Among 8 crystals of space group P3m1, we seek one whose Debye temperature is 430.75 K within 20.00 K, calculating candidates one by one with LDA in VASP 6.6.1. Earlier calculations give the volume per atom of each candidate, as listed in the table below.

| candidate | volume per atom (Å³) |
|---|---|
| ScAlGaN3 | 9.4 |
| Ga2AsP | 20.8 |
| HfSiC2 | 12.7 |
| Ga3SbAsP | 23.1 |
| Cu5AgCl6 | 18.5 |
| ScAlInN3 | 10.5 |
| In2AsP | 26.1 |
| Al2AsP | 21.3 |

In earlier results for crystals of space group P3m1, the volumes per atom and Debye temperatures have mostly moved in opposite directions, a larger volume per atom usually meaning a lower Debye temperature. The selection follows this pattern.

We begin with ScAlInN3, which gives 713.43 K.

Being too high, the result points towards a larger volume per atom. The choice falls on Ga2AsP (20.8 Å³), which gives 383.77 K.

A linear estimate places the target at a volume per atom of about 19.3 Å³, and the remaining candidate nearest to it is Cu5AgCl6, whose volume per atom is 18.5 Å³. Its result is 188.18 K.

With Cu5AgCl6, the value has moved in the wrong direction, so factors other than the volume per atom must play a part. The search goes on. The next candidate, HfSiC2, has a smaller volume per atom, namely 12.7 Å³, since the last result was too low. Its value is 417.50 K.

This crystal therefore meets the requirement, and the search is complete.